We look for a crystal with a formation energy of -0.568 eV/atom, give or take 0.100 eV/atom, among 14 crystals of four elements. The formation energy is computed for one candidate after another, with r2SCAN in VASP. The table below lists the volume per atom for each candidate, taken from earlier calculations.

```json
[
  {"candidate": "TiCd2SnO6", "structure": "R3", "volume per atom (Å³)": 12.513},
  {"candidate": "Cs2PtSn2S4", "structure": "Fmmm", "volume per atom (Å³)": 33.272},
  {"candidate": "Ti2NbSiC2", "structure": "P-6m2", "volume per atom (Å³)": 12.323},
  {"candidate": "InCuAg2Au", "structure": "R3m", "volume per atom (Å³)": 17.486},
  {"candidate": "Mg3Zn2CdO6", "structure": "P3m1", "volume per atom (Å³)": 12.519},
  {"candidate": "Ba2TaAlO6", "structure": "P4/mmm", "volume per atom (Å³)": 12.870},
  {"candidate": "ZrHfSi2O8", "structure": "Imm2", "volume per atom (Å³)": 10.222},
  {"candidate": "Cd3SnTe2S2", "structure": "P4/mmm", "volume per atom (Å³)": 25.506},
  {"candidate": "SrNb2SnO6", "structure": "P4/mmm", "volume per atom (Å³)": 13.202},
  {"candidate": "TiNiGePb", "structure": "Pmn2_1", "volume per atom (Å³)": 18.402},
  {"candidate": "AgBi3As2Te2", "structure": "P-4m2", "volume per atom (Å³)": 36.431},
  {"candidate": "TaNb3Bi2As2", "structure": "Cm", "volume per atom (Å³)": 20.161},
  {"candidate": "TiTaV2Si8", "structure": "C222", "volume per atom (Å³)": 13.404},
  {"candidate": "Nb5MoP3C3", "structure": "P3m1", "volume per atom (Å³)": 13.426}
]
```

Earlier results for crystals of four elements show that those with a larger volume per atom mostly have a higher formation energy, which helps choose where to look next.

The search begins with Ti2NbSiC2. Its formation energy is -0.870 eV/atom.

Below the target. Nb5MoP3C3 has a larger volume per atom, 13.426 Å³, and gives -0.583 eV/atom.

That fits the target of -0.568 eV/atom, so this crystal is the answer.